We require a crystal, from 15 crystals of space group R-3m, whose maximum zone-centre phonon frequency without LO shift is 586.5 cm⁻¹ (tolerance 20.0 cm⁻¹). Each candidate is calculated in turn with UPET 0.3.1 at the PET-MAD-S 1.6 level. The volume per atom of each candidate is known from earlier calculations and is listed below.

```
candidate   volume per atom (Å³)
Al2Ga5N7                   9.059
Al4CuPt                   16.652
Hf2GaC                    16.207
PtRu                      14.301
Hf8C5                     15.158
Li4CuF5                    8.599
Hf2Ti3C5                  11.152
V2GaC                     11.872
HgPbS2                    23.818
Ta4MoC5                   10.949
K4TaGaCl12                27.680
Zr2V2C3N                  10.874
Hf5SiN8                   12.315
YScAl2N4                  10.566
SiGe5N8                    9.573
```

For crystals of space group R-3m, previous results indicate that the maximum zone-centre phonon frequency without LO shift is mostly lower where the volume per atom is larger. The choice of the next candidate follows this trend.

We began with V2GaC, which gives 699.4 cm⁻¹.

Since the value is too high, the search moves to a larger volume per atom and takes Hf8C5 (15.158 Å³), which yields 639.4 cm⁻¹.

The straight line through the two latest results meets the target at a volume per atom of about 18.055 Å³. Among the remaining crystals Al4CuPt, with 16.652 Å³, is closest, and its result is 286.6 cm⁻¹.

From the last two results, a linear estimate puts the target at a volume per atom of roughly 15.382 Å³. Among those left, Hf2GaC is nearest with 16.207 Å³. It yielded 594.8 cm⁻¹.

That identifies the crystal sought. The search is complete after four runs.